### Sb (R-3m): setting the volume per atom through the choice of biaxial strain in the (0001) plane

I searched for the biaxial strain in the (0001) plane that gives Sb (R-3m) a volume per atom of 32.389 Å³, accepting a deviation of 0.060 Å³. All runs used SevenNet-0 with SevenNet. Runs are possible at -2, -1, 0, +1 and +2 % and at no other settings.

At 0 %, the calculation gives 32.080 Å³. At this point the result is too low. It is known that stretching a crystal usually gives it more volume, so the search moves to +2 %. This gives 32.701 Å³. A straight line through the last two runs reaches the target at about +1.0 %. The nearest available setting is +1 %, which gave 32.388 Å³. That is close enough to the target of 32.389 Å³, and the search concludes after three runs.